Which of 15 crystals that contain gallium has a band gap of 1.039 eV, within 0.100 eV? We calculate the band gap with PBEsol in Quantum ESPRESSO 7.5, one candidate at a time.

Before we start, it helps to look at the volume per atom of each candidate, which is known from earlier calculations.

| candidate | structure | volume per atom (Å³) |
|---|---|---|
| GaN | wurtzite | 11.365 |
| YGaSb2 | C222_1 | 24.567 |
| LaYGa2O6 | I-42m | 11.217 |
| Ga2CuSnN4 | P-6m2 | 12.070 |
| Sc2AlGa3P5N | P31m | 20.019 |
| Sr2GaSbO6 | Fm-3m | 12.239 |
| ZnGa2O4 | spinel | 10.381 |
| ZnGa4 | P4/nbm | 17.616 |
| GaAuSe2 | P3m1 | 25.057 |
| LiGaO2 | R3m | 10.805 |
| YSc2GaN4 | P2/m | 11.650 |
| ScAl4GaN6 | P3m1 | 11.213 |
| Al2GaSbN4 | Pm | 12.457 |
| Al4Ga2As5P | P3m1 | 22.360 |
| Al2GaSb2As | I-4m2 | 26.695 |

Earlier results for crystals that contain gallium show that those with a larger volume per atom mostly have a smaller band gap. We can use this to guide our choice.

Our first calculation is for YGaSb2, with a result of 0.000 eV. The result is below the target. Following the rule of thumb, we move to a smaller volume per atom and choose Sc2AlGa3P5N (20.019 Å³), which gives 0.224 eV. Too low. The next candidate should have a smaller volume per atom, so we take ZnGa4, at 17.616 Å³, and get 0.000 eV. Against our expectation, ZnGa4 gives a result further from the target. Clearly more than the volume per atom matters here, and we carry on. We are below the target, so we go to Sr2GaSbO6, whose volume per atom of 12.239 Å³ is smaller. This gives 1.069 eV. This lies within the tolerance, so the search ends with this crystal.